## Tuning the density of MoGe (P2_13) through the biaxial strain in the (001) plane

To find where the density of MoGe (P2_13) equals 8.64 g/cm³ within 0.02 g/cm³, we vary the biaxial strain in the (001) plane and calculate each setting with PBE in CP2K 2026.2. We compute this quantity only at -1, 0, +1 and +2 %.

The search begins at 0 %, which yields 8.89 g/cm³.

Because stretching a crystal usually lowers its density and the present value is too high, we choose +2 % as the next setting. It gives 8.65 g/cm³. This result lies within the tolerance, and the search ends.